This section follows a search among 8 crystals of space group C2/m that contain fluorine for a minimum direct gap of 0.6 eV, within 0.1 eV, in which the candidates are calculated one at a time with PBE in Quantum ESPRESSO 7.5.

The candidates are listed below together with their mean atomic mass, which is known already.

```json
[
  {"candidate": "Na3HF2", "mean atomic mass (u)": 18.0},
  {"candidate": "K4LiInF8", "mean atomic mass (u)": 30.7},
  {"candidate": "Li2AgF3", "mean atomic mass (u)": 29.8},
  {"candidate": "Cs4RbF5", "mean atomic mass (u)": 71.2},
  {"candidate": "K4LiGaF8", "mean atomic mass (u)": 27.5},
  {"candidate": "Na5LiF6", "mean atomic mass (u)": 19.7},
  {"candidate": "Cs2PdI2F4", "mean atomic mass (u)": 78.0},
  {"candidate": "K4LiAlF8", "mean atomic mass (u)": 24.4}
]
```

Earlier results for crystals of space group C2/m that contain fluorine show that those with a higher mean atomic mass mostly have a smaller minimum direct gap. This guides the choice among the candidates. For the first candidate, K4LiInF8, the minimum direct gap is found to be 4.1 eV. To bring the result down, a crystal with a higher mean atomic mass is chosen, namely Cs4RbF5 at 71.2 u, and it yields 5.5 eV. The result for Cs4RbF5 departs from the target, against the rule of thumb, which makes clear that the mean atomic mass is not all that counts. The search proceeds nonetheless. Being too high, this points towards a higher mean atomic mass. The candidate Cs2PdI2F4, with a mean atomic mass of 78.0 u, gives 0.6 eV. The search is complete with Cs2PdI2F4, whose value of 0.6 eV is close enough to 0.6 eV.